Here is how I searched 10 crystals that contain lead for a formation energy of -0.561 eV/atom, to within 0.070 eV/atom. Each candidate was calculated separately with rev-vdW-DF2 in VASP. These are the candidates, each with its known mean atomic mass:

| candidate | structure | mean atomic mass (u) |
|---|---|---|
| Pb2SeS | Pmn2_1 | 131.36 |
| PbBi2Te4 | R-3m | 162.22 |
| SnPb3O4 | Pmm2 | 100.54 |
| SnPbO2 | Cmc2_1 | 89.48 |
| ZnPb4Se4S | I4mm | 124.21 |
| Mg2GePbO4 | Cm | 49.05 |
| Si2SnPbC2 | P3m1 | 67.68 |
| CaPbCl4 | P4/nmm | 64.85 |
| Pb3TeO6 | P2_1/m | 84.52 |
| TaPb3PO8 | R3m | 73.96 |

Among crystals that contain lead, a higher mean atomic mass has mostly gone with a higher formation energy in earlier results. I let that steer which candidate to try.

1. I began with PbBi2Te4 and found a formation energy of -0.275 eV/atom.
2. The result exceeded the target, and a candidate with a lower mean atomic mass was chosen, Pb2SeS at 131.36 u. This gave -0.608 eV/atom.

So this one fits, and I did not need to look further.